Among 9 crystals of space group P-43m, one with an elastic constant C11 within 6 GPa of 93 GPa is sought. Calculations are performed with PET-OMat-S in UPET 0.3.1 for a single candidate at a time.

The table below lists the mean nearest-neighbour distance of the candidates, taken from earlier calculations.

\begin{tabular}{lr}
\hline
candidate & mean nearest-neighbour distance (Å) \\
\hline
Sn3As4 & 2.69 \\
CrReO4 & 1.84 \\
Ba4GeBr4 & 3.26 \\
Ti3SiC4 & 1.97 \\
Ge3As4 & 2.51 \\
In4Sb3P & 2.73 \\
Al4Sb3As & 2.59 \\
GaB3P4 & 2.06 \\
Si3As4 & 2.43 \\
\hline
\end{tabular}

Among crystals of space group P-43m, a larger mean nearest-neighbour distance has in earlier results mostly gone with a lower elastic constant C11, and the selection is guided accordingly. The search begins with Ge3As4, which gives 67 GPa. This is too low, so a crystal with a smaller mean nearest-neighbour distance is taken next. The choice is Si3As4, with a mean nearest-neighbour distance of 2.43 Å, and it gives 90 GPa. This crystal therefore meets the target of 93 GPa, and the search concludes after two runs.